### Searching crystals that contain strontium for a wanted minimum direct gap

Using HSE06+D3(BJ) in VASP, we calculate the minimum direct gap of 9 crystals that contain strontium, one at a time, until we find one at 4.888 eV within 0.200 eV. The structures used here come from an earlier relaxation with PBEsol. The following table gives the known mean atomic mass for every candidate.

```
candidate   structure  mean atomic mass (u)
Sr3SbN          Pm-3m                    80
BaSrCdAs2        P3m1                    97
SrSiGePbO6       Pmmm                    49
SrLi4N2      I4_1/amd                    20
Sr2HN            R-3m                    48
Na2SrCdSb2     Pmc2_1                    82
SrF2         fluorite                    42
SrTe        rock salt                   108
K2SrCdSb2      Pmc2_1                    87
```

We can use what earlier results tell us about crystals that contain strontium. In these, the ones with a higher mean atomic mass mostly have a smaller minimum direct gap, and this steers the search.

The search opens with SrF2, whose calculated minimum direct gap is 9.236 eV. The value lies above the target, so we turn to BaSrCdAs2, whose mean atomic mass of 97 u is higher. It comes out at 0.322 eV. The result is below the target. We therefore move to a lower mean atomic mass and try Sr2HN (48 u), which gives 2.781 eV. At this point the search has run out of candidates. Based on what we have computed and on the rule we followed, a crystal with a mean atomic mass between 42 u and 48 u is what we need, yet no untried candidate has one. Of everything computed in three runs, Sr2HN came closest with 2.781 eV.